### Strain along [010] under uniaxial stress required for a chosen volume per atom in Ge3SnSe4 (Pm)

The aim is to find the strain along [010] under uniaxial stress at which Ge3SnSe4 (Pm) has a volume per atom of 24.415 Å³ to within 0.006 Å³, using rev-vdW-DF2 in VASP. We can carry out calculations at -3.6, -2.4, -1.2 and 0 %, and at no other settings.

A first calculation at 0 % yields 24.531 Å³. Stretching a crystal usually gives it more volume, as is well established. With the value too high, the search moves to -1.2 % and obtains 24.479 Å³. Drawing a straight line through the last two results suggests about -2.7 %. The nearest setting we can use is -2.4 %, giving 24.447 Å³. Linearly, the target should lie near -3.6 %. The closest setting available is -3.6 %, and it gives 24.419 Å³. Close enough to 24.415 Å³, so the search is complete.